# Finding a crystal with the wanted maximum zone-centre phonon frequency without LO shift among crystals of space group P4/mmm

Among 12 crystals of space group P4/mmm, I wanted one with a maximum zone-centre phonon frequency without LO shift of 173.74 cm⁻¹, to within 20.00 cm⁻¹. The maximum zone-centre phonon frequency without LO shift was calculated with PBE in GPAW 26.7.0 for one candidate at a time. The table below gives the volume per atom of each candidate, taken from earlier calculations.

```
candidate  volume per atom (Å³)
RuW                        15.0
TaIr                       16.1
RbPbIBr2                   45.6
LiAlAg2                    16.0
NaBiSe2                    26.4
ZrTaC2                     12.0
Al2NiRh                    12.9
TaNbC2                     11.2
AlCu                       13.6
NaBiTe2                    32.3
TiTaW2                     16.6
NaBiS2                     23.3
```

In earlier results for crystals of space group P4/mmm, the maximum zone-centre phonon frequency without LO shift is mostly lower when the volume per atom is larger. This trend guides the choice.

1. I started with NaBiS2, which gives 251.94 cm⁻¹.
2. Too high. I moved to NaBiSe2, whose volume per atom is larger at 26.4 Å³, and got 207.35 cm⁻¹.
3. The linear estimate from the last two points gives a volume per atom of about 28.7 Å³. Of the remaining crystals, NaBiTe2 comes closest at 32.3 Å³, with 178.54 cm⁻¹.

This is the crystal I was looking for, so the search ends here.